Choosing among films that contain oxygen by electron affinity

We search 12 films that contain oxygen for an electron affinity of 2.37 eV, with a tolerance of 0.10 eV, calculating one candidate at a time with HSE06@PBE in GPAW. Structural relaxation was done beforehand, with PBE. Earlier calculations have already provided the band gap for all the candidates, which are listed here.

```json
[
  {"candidate": "CaHfO2F2(11-20)", "crystal structure": "R3m", "film": "5.6 Å", "band gap (eV)": 6.074},
  {"candidate": "SiO2(010)", "crystal structure": "Cc", "film": "13.2 Å", "band gap (eV)": 3.500},
  {"candidate": "LiInO2(001)", "crystal structure": "I4_1/amd", "film": "4.8 Å", "band gap (eV)": 2.064},
  {"candidate": "Al2O3(001)", "crystal structure": "C2/m", "film": "5.5 Å", "band gap (eV)": 4.740},
  {"candidate": "HfSnO4(100)", "crystal structure": "C2/m", "film": "10.5 Å", "band gap (eV)": 3.272},
  {"candidate": "Li2PdO2(010)", "crystal structure": "Immm", "film": "5.7 Å", "band gap (eV)": 2.907},
  {"candidate": "CsNa2BO3(100)", "crystal structure": "Pmmn", "film": "8.8 Å", "band gap (eV)": 3.326},
  {"candidate": "Na2SO4(001)", "crystal structure": "Fddd", "film": "15.6 Å", "band gap (eV)": 6.487},
  {"candidate": "MgZnO2(001)", "crystal structure": "I4_1/amd", "film": "4.3 Å", "band gap (eV)": 2.813},
  {"candidate": "LiNbO3(11-20)", "crystal structure": "R3c", "film": "10.4 Å", "band gap (eV)": 5.038},
  {"candidate": "ZrHfO4(001)", "crystal structure": "P2_1", "film": "15.8 Å", "band gap (eV)": 4.451},
  {"candidate": "HfSiO4(001)", "crystal structure": "I4_1/a", "film": "10.5 Å", "band gap (eV)": 6.547}
]
```

Earlier results for films that contain oxygen show that those with a larger band gap mostly have a smaller electron affinity, and we use this to guide the choice. We start with HfSiO4(001). Its electron affinity is calculated to be 2.21 eV. Since the value is too low, we try Na2SO4(001), whose band gap is smaller at 6.487 eV. The result is 1.88 eV. The rule of thumb fails here: Na2SO4(001) lies further from the target than before. The band gap is not all that counts, and the search continues. To bring the value up, we pick a crystal with a smaller band gap: CaHfO2F2(11-20), at 6.074 eV. This gives 2.38 eV. That is within the tolerance, so the search ends here after three runs.